Problem: find the biaxial strain in the plane normal to [001] at which the shortest interatomic distance of WC (P-6m2) reaches 2.177 Å within 0.001 Å. The shortest interatomic distance is calculated with r2SCAN in the unnamed code. Only the settings -3, -2.5, -1.5, -1, -0.5 and 0 % can be computed.

Run 1: at 0 %, result 2.199 Å. It is known that stretching a crystal usually moves its atoms apart. With the present value too high, the next run uses −1.5 % and gives 2.185 Å.

Assuming a straight line through the last two results, the target lies near −2.36 %. The run is made at the closest available setting, −2.5 %, and gives 2.176 Å. The tolerance is met, and no further runs are needed. The search took three runs.